### Finding the shear strain between [0001] and [11-20] that gives GaN (wurtzite) the wanted band gap

The question is at which shear strain between [0001] and [11-20] the band gap of GaN (wurtzite) reaches 1.62 eV, within 0.01 eV. We answer it with PBE calculations in VASP. The set of possible runs is limited to 0, +1.8, +3.6 and +5.4 %.

So first we try 0 %. That gives 1.71 eV.
So the opening run was at the edge of the range, and it gave too high a value. There is no room to go further out, which means every remaining candidate is on one side. We take +3.6 % next and get 1.62 eV.
This result is within the tolerance, which ends the search.